Using SCAN in VASP, we calculate the minimum direct gap of 8 crystals that contain calcium one by one until one reaches 5.49 eV within 0.10 eV. Relaxation of the structures was done earlier, with PBE. The candidates and their known mean atomic masses are listed below.

| candidate | structure | mean atomic mass (u) |
|---|---|---|
| BaCaTi2O6 | P4/mmm | 36.9 |
| Ca2ZrHfO6 | R3m | 44.6 |
| Ca2Mg4Bi3As | Cm | 87.9 |
| BaCaZr2O6 | P4/mmm | 45.6 |
| CaTiO3 | P4mm | 27.2 |
| CaZr2SnSe6 | P4/mmm | 81.5 |
| CaTi2PbO6 | P4mm | 43.9 |
| CaCO3 | Ama2 | 20.0 |

The choice is guided by earlier results for crystals that contain calcium: there, a higher mean atomic mass mostly means a smaller minimum direct gap. CaTiO3 comes first and gives 3.40 eV. The value falls short, so we choose a lower mean atomic mass. CaCO3, with 20.0 u, gives 5.50 eV. This crystal is therefore the one looked for. Search complete after two runs.